Question: at which biaxial strain in the (100) plane does the strain normal to the plane of SiGe (Pmma) reach 1.312 %, within 0.100 %? I answer it with r2SCAN+rVV10 calculations in VASP 6.6.1. The settings available to me are -2.4, -1.2, +1.2 and +2.4 %, and no others.

At +2.4 % the first run gives -0.961 %. The last result is too low, and a crystal that is stretched in a plane usually gets thinner across it. I therefore chose +1.2 % as the next setting. Result: -0.516 %.

Drawing a straight line through the last two results, I expect the target near -3.7 %. I run the closest setting, -2.4 %, and get 1.265 %. That is within the tolerance, so I stop here after three runs.